The task is to find, among 13 single layers, one with an ionisation energy of 6.04 eV, within 0.05 eV. Candidates are calculated one after another with PBEsol+D3(BJ) in GPAW 26.7.0. All calculations start from structures previously relaxed with PBEsol.

Earlier calculations provide the band gap of all candidates, listed here.

```
candidate   band gap (eV)
Na2SnH6O6            4.00
NaAgBi2Cl8           1.41
Na2SnH6S6            2.70
AgBiCl4              1.45
Sb2S3                1.28
AgCl                 1.98
Sb4Se5S              0.97
AgBr                 1.96
BiSb3Te6             0.79
BiSb3TeSe5           0.58
BiSb3Se6             0.57
GaTe                 1.54
Sb2Se3               0.86
```

Earlier results for single layers show that those with a larger band gap mostly have a higher ionisation energy, and we use this to guide the choice. Sb2S3 is the first candidate. Its result is 5.96 eV. Since the result is below the target, the next candidate should have a larger band gap. We choose NaAgBi2Cl8 (1.41 eV), which gives 6.06 eV. That is within the tolerance, so the search ends with this crystal.